The aim is to find, among 12 crystals that contain silver, a crystal whose formation energy is -0.57 eV/atom within 0.07 eV/atom. Each candidate is calculated in turn with r2SCAN in VASP.

The table gives the mean atomic mass, already known, for every candidate.

<table>
<tr><th>candidate</th><th>structure</th><th>mean atomic mass (u)</th></tr>
<tr><td>AgSbS2</td><td>C2/c</td><td>73.44</td></tr>
<tr><td>TiIn2Ag</td><td>P3m1</td><td>96.34</td></tr>
<tr><td>CuAg5Sn2</td><td>Pmm2</td><td>105.04</td></tr>
<tr><td>Cs2KAgF6</td><td>Fm-3m</td><td>52.68</td></tr>
<tr><td>Li8Ag4Bi3Sb</td><td>P-43m</td><td>77.23</td></tr>
<tr><td>AgSbTe2</td><td>P4/mmm</td><td>121.21</td></tr>
<tr><td>Ag3BiSe4</td><td>C2/m</td><td>106.06</td></tr>
<tr><td>Cs2AgBiCl6</td><td>Fm-3m</td><td>79.54</td></tr>
<tr><td>InAg4Au2Sn</td><td>P3m1</td><td>132.37</td></tr>
<tr><td>AgSbS2</td><td>Pnma</td><td>73.44</td></tr>
<tr><td>Sc5NiAg4</td><td>P4/mmm</td><td>71.50</td></tr>
<tr><td>CdAg2SiS4</td><td>I-42m</td><td>60.56</td></tr>
</table>

The choice rests on earlier results for crystals that contain silver, in which a higher mean atomic mass mostly comes with a higher formation energy.

The first calculation, for TiIn2Ag, gives 0.10 eV/atom.

Too high, so the search moves to a lower mean atomic mass. AgSbS2 (C2/c), at 73.44 u, gives -0.27 eV/atom.

A straight line through the last two results puts the target at a mean atomic mass of about 54.87 u. Of those left, Cs2KAgF6 comes nearest (52.68 u), and it gives -2.32 eV/atom.

The last two results, joined by a straight line, suggest a mean atomic mass of about 70.40 u. Among the remaining crystals, Sc5NiAg4 at 71.50 u is closest. It gives -0.31 eV/atom.

That lies above the target. Choosing a lower mean atomic mass leads to CdAg2SiS4, at 60.56 u, which gives -0.57 eV/atom.

It is therefore the crystal that was sought, and no further candidates need checking.